We want the lattice parameter a of CdZnS2 (P-4m2) to come to 3.976 Å, give or take 0.010 Å, by changing the share of S replaced by Se. Each run is a calculation with PBEsol in GPAW. Only the following settings are available for runs: 0, 25, 50, 75 and 100 %.

At 0 %, the starting point, the result is 3.926 Å. An initial calculation at the limit of the range gave a value below the target. Only settings in one direction are therefore left, and 50 % follows with 4.022 Å.

A straight line through the last two runs reaches the target at about 26 %. The nearest available setting is 25 %, which gives 3.974 Å. We have reached the target of 3.976 Å within the tolerance, which ends the search.